**Selecting among crystals that contain barium a crystal with a prescribed Young's modulus**

From 13 crystals that contain barium, a crystal is to be identified whose Young's modulus is 56 GPa, within 7 GPa. The Young's modulus is obtained one candidate at a time from MACE-MPA-0 calculations in MACE 0.3.16. The formation energy of each candidate is known from earlier calculations and is listed below.

| candidate | structure | formation energy (eV/atom) |
|---|---|---|
| BaGe5 | P6/mmm | −0.1559 |
| BaO | rock salt | −2.5939 |
| BaZrAl4Si4 | P2/m | −0.2017 |
| BaNaCuO2 | C2/c | −1.6300 |
| Ba3HfTi2O9 | P-3m1 | −3.3185 |
| BaSrZnTeO6 | F-43m | −2.1293 |
| KBaNbSnO6 | F-43m | −2.4694 |
| BaNi2AsP | P4mm | −0.6531 |
| Ba2TaGaO6 | P4/mmm | −2.8227 |
| Ba2MgTeO6 | Fm-3m | −2.4233 |
| BaSrHf6O12 | R3m | −2.9841 |
| BaCaAl2Ga6 | C222 | −0.3739 |
| BaZrAl2O6 | P2_1/c | −3.1471 |

Among crystals that contain barium, the Young's modulus has in earlier results mostly fallen as the formation energy rises, and the search is guided accordingly. The first crystal calculated is BaZrAl4Si4, with a result of 90 GPa. Since the value is too high, a candidate with a higher formation energy is chosen, namely BaGe5 (−0.1559 eV/atom). The calculation gives 54 GPa. This lies within the tolerance, and the crystal is accordingly the one sought.